Locating the biaxial strain in the (0001) plane that gives InSe (P-6m2) a chosen band gap

For InSe (P-6m2), the question is which biaxial strain in the (0001) plane gives a band gap of 0.564 eV, to within 0.040 eV. It is answered with PBE+D3(BJ) calculations in SIESTA. Only the following settings can be calculated: -2, -1, 0, +1 and +2 %.

The search starts at 0 %, which gives 0.355 eV. The value is too low. With only one run the direction is unknown, so a second run follows at +1 %, giving 0.165 eV.

From the last two runs, a linear estimate places the target at roughly -1.1 %. The run at -1 %, the nearest setting, yields 0.546 eV. That is close enough to 0.564 eV, and the search finishes here.

The table below gives every run, in chronological order.

| strain (%) | band gap (eV) |
|---|---|
| 0 | 0.355 |
| 1 | 0.165 |
| -1 | 0.546 |